Target: an effective electron mass of 0.11 mₑ, within 0.01 mₑ, from a pool of 12 crystals that contain indium. Each run covers one candidate, using PBE+D3 in SIESTA 5.4.2. Structural relaxation was done separately, with PBEsol. Known values of the band gap, taken from earlier calculations, are given for all candidates in the table.

| candidate | structure | band gap (eV) |
|---|---|---|
| AlGa2InO6 | R3 | 2.6 |
| Al3In2As3P2 | Imm2 | 1.0 |
| Al3InO6 | R3 | 3.7 |
| AlGaInN3 | P2_1 | 1.9 |
| Ga4InN5 | R-3m | 0.5 |
| ZnIn2Se4 | Ama2 | 0.9 |
| AlGaIn2Sb4 | I-4 | 0.3 |
| Al2In3As5 | Imm2 | 0.5 |
| Al3In2As4P | Imm2 | 1.0 |
| Al2GaInO6 | R3 | 3.2 |
| Al3In2As2P3 | Cm | 1.1 |
| Al2Ga2InP5 | Imm2 | 1.4 |

Earlier results for crystals that contain indium show that those with a larger band gap mostly have a larger effective electron mass. This guides the choice of candidates.

1. Starting from Al2In3As5, the calculated effective electron mass is 0.05 mₑ.
2. Since the result falls short, the next pick has a larger band gap: Al3In2As3P2 at 1.0 eV, yielding 0.33 mₑ.
3. With the result too high, we turn to ZnIn2Se4, which has a smaller band gap (0.9 eV). Result: 0.11 mₑ.

That matches the target of 0.11 mₑ, and the search among crystals stops here.